# Ba2LaIrO6 (R-3): strain normal to the plane controlled by biaxial strain in the (0001) plane

The aim was to find the biaxial strain in the (0001) plane for which the strain normal to the plane of Ba2LaIrO6 (R-3) equals 1.6 % within 0.3 %. All runs used PET-OMat-S in UPET 0.3.1. Calculations are available only at the following settings: -2.4, -1.2, +1.2 and +2.4 %.

We began at +1.2 %, which yields -1.3 %. It is known that a crystal that is stretched in a plane usually gets thinner across it. As the value so far was too low, the search moved to -1.2 %, where the result was 1.7 %. With the target of 1.6 % reproduced within the tolerance, the search is complete. Interpolation between the calculated points places the exact value of 1.6 % near -1.12 %.